Screening crystals that contain indium for a target band gap

Which of 10 crystals that contain indium has a band gap of 1.8 eV, within 0.1 eV? The band gap is calculated for one candidate at a time with PBE0 in VASP 6.6.1. Before these calculations, the structures were relaxed with a different method, PBE+D3(BJ).

Below, each candidate is listed with its mean atomic mass, which is known beforehand.

| candidate | structure | mean atomic mass (u) |
|---|---|---|
| In2TeSe | R3m | 109.1 |
| In4Te2SeS | P3m1 | 103.2 |
| InTe | P6_3/mmc | 121.2 |
| Ga3InS4 | P3m1 | 56.5 |
| Zn3In2S6 | P3m1 | 56.2 |
| In8Te2Se3S3 | P3m1 | 94.2 |
| Ga3InSe3S | P3m1 | 74.1 |
| InS | P6_3/mmc | 73.4 |
| In2S3 | P-3m1 | 65.2 |
| InBiTeSe2 | R3m | 121.9 |

For crystals that contain indium, earlier results suggest that the band gap is mostly smaller where the mean atomic mass is higher. The choice of candidates follows this trend.

The calculation for InBiTeSe2, the first candidate, gives 1.3 eV. The result is below the target. The next candidate, In8Te2Se3S3, has a lower mean atomic mass of 94.2 u and gives 1.5 eV. The value falls short of the target. Next is InS, which has a lower mean atomic mass (73.4 u), and it gives 2.3 eV. The result is above the target. The next candidate, Ga3InSe3S, has a higher mean atomic mass of 74.1 u and gives 2.3 eV. The search ended without a match. Judging by the results so far and the rule that guided the search, the wanted crystal should have a mean atomic mass between 74.1 u and 94.2 u, but none of the untried candidates falls in that range. The closest result was that of In8Te2Se3S3, at 1.5 eV.